### Dependence of the volume per atom of GeSn (C2/m) on biaxial strain in the (001) plane

The aim is to find the biaxial strain in the (001) plane at which GeSn (C2/m) has a volume per atom of 22.95 Å³ within 0.03 Å³, using PET-OMAD-S calculations in UPET. Runs are available only at 0, +0.75, +1.5 and +2.25 %.

We begin at +2.25 % and obtain 23.13 Å³. The current value is too high, and stretching a crystal usually gives it more volume. This points to +0.75 % as the next setting. It gives 22.73 Å³.

From the last two runs, a straight line places the target at roughly +1.57 %, so the nearest available setting, +1.5 %, is run next and gives 22.93 Å³. The search is complete after three runs, since this value is within the tolerance.